For Ta3NbO10 (Amm2), the biaxial strain in the (001) plane is sought at which the volume per atom equals 17.702 Å³, within 0.040 Å³. Calculations with SevenNet-l3i5, carried out in SevenNet, provide the answer. It should be understood that results can be obtained solely at -1.6, -0.8, 0, +0.8 and +1.6 %.

The first run, at 0 %, gives 17.910 Å³. The value obtained so far is too high. Since stretching a crystal usually gives it more volume, the next run is made at -1.6 %, which gives 17.539 Å³. A straight line through the last two runs reaches the target at about -0.90 %. The nearest available setting is -0.8 %, which gives 17.724 Å³. This result agrees with the target of 17.702 Å³ within the tolerance, and the search ends after three runs.